Calculations with PBE+D3(BJ) in VASP 6.6.1 are carried out on 10 point defects in crystals that contain hafnium, one at a time, to find one with a change in volume per atom of -6.732 %, within 0.100 %. The distance to the site's neighbours of each candidate is known from earlier calculations and is listed below.

| candidate | crystal structure | defect | mean distance to neighbours (Å) |
|---|---|---|---|
| ZrHfTe2S2 | P3m1 | 25% I | 2.938 |
| HfPtTeSe3 | P3m1 | Y-doped, cell of 24 atoms | 2.807 |
| Zr2HfSe6 | P-3m1 | Sc-doped, cell of 36 atoms | 2.678 |
| HfSe2 | CdI2 type | 25% P | 2.585 |
| Hf5Se8S2 | P3m1 | 4.17% Sb | 2.882 |
| ZrHf3Te3Se5 | Pm | Cl-doped, cell of 24 atoms | 2.688 |
| ZrHfTe2Se2 | P2/m | 25% Sb | 2.901 |
| HfTeS | P3m1 | Sb-doped, cell of 27 atoms | 2.939 |
| ZrHfTe3Se | P3m1 | As-doped, cell of 36 atoms | 2.627 |
| Zr2HfSeS5 | P3m1 | Bi-doped, cell of 36 atoms | 3.114 |

Among point defects in crystals that contain hafnium, a larger distance to the site's neighbours has mostly been found together with a larger change in volume per atom in earlier results, and the search is directed accordingly. The first calculation is carried out for ZrHfTe2Se2 with 25% Sb and yields a change in volume per atom of -2.274 %. The value lies above the target. The search therefore moves to As-doped ZrHfTe3Se, whose distance to the site's neighbours of 2.627 Å is smaller, and obtains -0.787 %. The calculation for As-doped ZrHfTe3Se moves the result away from the target. Since this contradicts the rule of thumb, the distance to the site's neighbours cannot be the only relevant factor. The search proceeds with the remaining candidates. Since the result exceeds the target, the next candidate should have a smaller distance to the site's neighbours. HfSe2 with 25% P, at 2.585 Å, is selected and yields -6.779 %. This is the crystal that was sought, and the search concludes here.